Among 9 crystals that contain carbon, one with an effective hole mass of 2.5 mₑ, within 0.1 mₑ, was sought. Candidates were calculated one after another with r2SCAN+D3(BJ), using VASP. The minimum direct gap of each candidate, known from earlier calculations, was as follows.

| candidate | minimum direct gap (eV) |
|---|---|
| PH2SeC8F3 (P-1) | 1.67 |
| Au2C2SN2O (Pm) | 2.18 |
| CuH4C5SN3 (P2_1) | 1.47 |
| H8SeC13 (P2/c) | 2.54 |
| SnH20Se2C8Cl4 (P2_1/c) | 3.08 |
| H3CCl (P2_1/c) | 5.85 |
| TeH4CN2 (P2_12_12) | 2.34 |
| Ge2CO2 (I-4m2) | 1.97 |
| H2C4SN (P2_1/c) | 3.10 |

For crystals that contain carbon, earlier results indicated that the effective hole mass was mostly larger where the minimum direct gap was larger. This rule guided the search.

CuH4C5SN3 was calculated first. Its effective hole mass was 1.6 mₑ.

The result was too low, so a crystal with a larger minimum direct gap was taken next: TeH4CN2, whose minimum direct gap is 2.34 eV. It gave 0.9 mₑ.

For TeH4CN2, the result departed from the target in spite of its minimum direct gap, so the rule of thumb did not fully hold. A candidate with a larger minimum direct gap was needed because the result was too low. H2C4SN, with 3.10 eV, gave 2.5 mₑ.

The search ended here, since this was the crystal that had been sought.